## Finding a crystal with a chosen maximum atomic spin moment among crystals that contain europium

There are 12 crystals that contain europium to choose from. We want one whose maximum atomic spin moment is 6.617 μB, within 0.020 μB, and we calculate one candidate at a time with PBE in VASP 6.6.1. Earlier calculations provide a useful starting point. The table lists the mean nearest-neighbour distance of every candidate.

```
candidate,structure,mean nearest-neighbour distance (Å)
EuAl3Ga,I4mm,2.7116
EuCd2As2,P-3m1,2.8290
EuBi2BrO4,P4/mmm,2.4431
EuS,rock salt,2.9196
EuSnN2,P3m1,2.1718
EuAl2In2,Imm2,2.8554
RbEuCl3,cubic perovskite,3.0523
EuGaRu2As,I4mm,2.6120
EuCuO2,R-3m,1.9489
CaEuHfTiO6,F-43m,2.1439
Eu3GaO,Pm-3m,2.6806
EuZnAlP2,P3m1,2.5437
```

For crystals that contain europium, earlier results suggest a pattern. Where the mean nearest-neighbour distance is larger, the maximum atomic spin moment is mostly larger as well. We let this guide the search.

We start the search with EuGaRu2As and obtain 6.474 μB. Too low. To bring the value up, we move to a larger mean nearest-neighbour distance. The next candidate is EuAl2In2 with 2.8554 Å, and it gives 6.605 μB. This crystal meets the target of 6.617 μB. The search took two runs.